To find out at which biaxial strain in the (001) plane the mean nearest-neighbour distance of MgGeSb2 (Pna2_1) equals 2.670 Å to within 0.001 Å, a series of PBEsol calculations was run in VASP. Only the settings -1, -0.5, 0, +0.5 and +1 % were available for the runs.

The search begins at 0 %, where the result is 2.676 Å.

Physics gives a clear hint here: stretching a crystal usually moves its atoms apart. With the value too high, the next setting to try was −0.5 %, and it produced 2.670 Å.

This value is sufficiently close to the target, and so no further runs were needed.